**Screening crystals that contain indium for a target elastic constant C12**

We look among 12 crystals that contain indium for one with an elastic constant C12 of 30.6 GPa, within 3.0 GPa. The candidates are calculated one after the other with MACE-MPA-0, using MACE. Each candidate's formation energy, known from earlier work of this kind, is given in the table that follows.

```
candidate           formation energy (eV/atom)
InAgSO (R3m)                             -0.61
YAlIn2N4 (I-4)                           -0.66
LaInTeO (R3m)                            -1.82
MgIn3 (Cu3Au type)                       -0.04
Zn2Al3InO8 (R-3m)                        -2.45
YIn2N3 (P-3m1)                           -0.39
InCuGeSnO6 (R3)                          -1.47
In2SbP (R3m)                             -0.12
InTe (rock salt)                         -0.32
AlGa4InAs6 (P3m1)                        -0.34
Li4GaIn2As (R-3m)                        -0.32
CaIn2Si2O8 (P-3c1)                       -2.52
```

For crystals that contain indium, previous results indicate that the elastic constant C12 is mostly lower where the formation energy is higher. The search makes use of this when choosing the next crystal.

The first candidate is InCuGeSnO6, whose elastic constant C12 comes out as 132.2 GPa. Since the value exceeds the target, the next candidate should have a higher formation energy. This is In2SbP, at -0.12 eV/atom, which yields 36.5 GPa. From the last two results, a straight line suggests a formation energy of about -0.04 eV/atom. The remaining candidate closest to this is MgIn3 (-0.04 eV/atom), giving 31.0 GPa. This crystal is therefore the one we were looking for, and no further candidates need checking.